## Search over the share of I replaced by Br for a target electron affinity of MgI2 (single layer)

I wanted to know at which share of I replaced by Br the electron affinity of MgI2 (single layer) would come to 1.863 eV, within 0.006 eV. This was worked out with HSE06@PBE calculations in GPAW. All crystals had first been relaxed with LDA, and these structures were then used for the calculations. Because runs were possible at 0, 37.5, 62.5, 87.5 and 100 % only, the search was restricted to this set of settings.

At 37.5 %, the first calculation gave 2.191 eV. The value was above the target. Since one run could not show the direction, a second run was made at 0 %, which gave 2.240 eV.

Since the last step went in the wrong direction, the next run was made on the other side, at 62.5 %, and gave 1.904 eV. Since the last step moved toward the target without reaching it, the next run was made further on, at 87.5 %, and gave 1.861 eV. As this was close enough to 1.863 eV, the search was finished.

The following table summarises the runs described above in the order in which they were performed.

```
share replaced (%)  electron affinity (eV)
37.5                                 2.191
0                                    2.240
62.5                                 1.904
87.5                                 1.861
```